**Crystals that contain cadmium: selecting by band gap**

We search 13 crystals that contain cadmium for a band gap of 2.6 eV, within 0.1 eV. The calculations use LAK in VASP 6.6.1. One candidate is done at a time. The atomic positions and cells were relaxed with r2SCAN before this step. Known beforehand: the mean atomic mass of every candidate.

```
candidate     structure  mean atomic mass (u)
Mg2CdHg3Te6          C2                 127.4
CdAg2SnSe2S2       Fmm2                  83.6
Cd6TeS5              C2                  80.2
Cd3TeSe2           P2/m                 103.8
Li2Ta2CdO7       I4/mmm                  50.0
Zn4CdO5           I-4m2                  45.4
CdPb3S4           Pm-3m                 107.8
MgCd4HgSe4S2         Cm                  87.9
MgCdSe2            P3m1                  73.7
Cd4SeS3            P3m1                  78.1
Ba2CdS3            Pnma                  80.5
ZnCd7Se8           P3m1                  92.8
Zn2CdSb2          P-3m1                  97.3
```

Earlier results for crystals that contain cadmium show a trend. Those with a higher mean atomic mass mostly have a smaller band gap. This guides the choice.

The search begins with ZnCd7Se8, whose band gap is 1.5 eV. The value falls short. The choice moves to a lower mean atomic mass: MgCdSe2, at 73.7 u. It gives 2.1 eV. Draw a straight line through the last two results. The target falls at a mean atomic mass of roughly 57.8 u. Next: Li2Ta2CdO7, with 50.0 u. It gives 2.6 eV. This crystal matches the target 2.6 eV. The search stops after three runs.